For GaInS2 (P-6m2), the biaxial strain in the (0001) plane that gives a minimum direct gap of 0.936 eV within 0.050 eV is determined with PBE+D3(BJ), using VASP 6.6.1. Calculations can be carried out at 0, +1.5, +3 and +4.5 % and at no other settings.

A first run is made at +1.5 % and gives 0.777 eV. A second run at +4.5 % is needed, because the first value is too low and one run gives no direction. It yields 0.263 eV. A straight line through the last two runs reaches the target at about +0.6 %. The nearest available setting, 0 %, gives 1.049 eV. Neither 0 % nor +1.5 % gives a result within the tolerance, although the target of 0.936 eV lies between them and no setting exists between the two. The best of them is 0 %, at 1.049 eV. A straight line between their results meets 0.936 eV at about +0.6 %.